### A crystal with a set lattice parameter a, sought among crystals with the Heusler structure

A search is made among 8 crystals with the Heusler structure for a lattice parameter a of 6.0539 Å, within 0.0300 Å. One candidate at a time is calculated, with PBEsol in CP2K.

Known in advance for all candidates is the mean atomic mass, given in the following table.

| candidate | mean atomic mass (u) |
|---|---|
| LuInPd2 | 126 |
| HfAlNi2 | 81 |
| LuPd2Pb | 149 |
| Ni2AgSn | 86 |
| TiAlNi2 | 48 |
| AlFe2Mo | 59 |
| LiGa2Ru | 62 |
| ZrCu2Hg | 105 |

Earlier results for crystals with the Heusler structure show that those with a higher mean atomic mass mostly have a larger lattice parameter a. This was used to guide the choice.

First candidate: LuInPd2. Result: 6.6271 Å. The result is too high, so a crystal with a lower mean atomic mass is taken next: LiGa2Ru, with 62 u. It gives 6.0089 Å. The value lies below the target. A higher mean atomic mass is therefore sought, and Ni2AgSn, at 86 u, gives 6.1481 Å. Above target, so the next candidate has a lower mean atomic mass: HfAlNi2 at 81 u, giving 6.0222 Å. No crystal was found after four runs. A mean atomic mass between 81 u and 86 u is indicated by the results and by the rule that guided the search. No untried candidate lies in this interval. The nearest value obtained was 6.0222 Å, for HfAlNi2.